For Li2Mn3CoO8 (R3m), the question was which biaxial strain in the (0001) plane would bring the density to 4.558 g/cm³, within 0.005 g/cm³. Runs with PBEsol in VASP were made to settle it. Calculations were limited to the settings -1, -0.5, 0, +0.5 and +1 %.

A first run was made at 0 %. It gave 4.614 g/cm³. Given a value that was too high, and given that stretching a crystal usually lowers its density, the search moved to +0.5 %. The calculation returned 4.587 g/cm³. According to a straight line through the two latest points, the target lay near +1.04 %. A run at +1 %, as close to this as possible, gave 4.560 g/cm³. The value was within the tolerance of the target, which ended the search.